**Finding the biaxial strain in the (100) plane at which Sc3In2N5 (Immm) reaches a target density**

At which biaxial strain in the (100) plane does the density of Sc3In2N5 (Immm) reach 5.786 g/cm³, within 0.020 g/cm³? Runs with r2SCAN in the unnamed plane-wave code answer this. The available settings are -1.5, 0, +1.5 and +3 %. No other setting can be run.

The search begins at 0 %, with a result of 6.066 g/cm³. It is known that stretching a crystal usually lowers its density. Because the current value is too high, the next run used +3 % and obtained 5.795 g/cm³. That result is within the tolerance, and the search stops after two runs.